### Finding the strain along [010] under uniaxial stress that gives CoNiRu (C2/m) its wanted volume per atom

The task: find the strain along [010] under uniaxial stress that gives CoNiRu (C2/m) a volume per atom of 11.549 Å³, within 0.008 Å³. We use PBEsol in VASP. The available runs use -1.5, 0, +1.5 and +3 %, and nothing lies in between.

The first run, at +1.5 %, gives 11.502 Å³. The current result is too low. Since stretching a crystal usually gives it more volume, the next run moves to +3 %, which gives 11.551 Å³.

This lies within the tolerance, so the search stops after two runs. An interpolation between the runs places exactly 11.549 Å³ at about +2.94 %.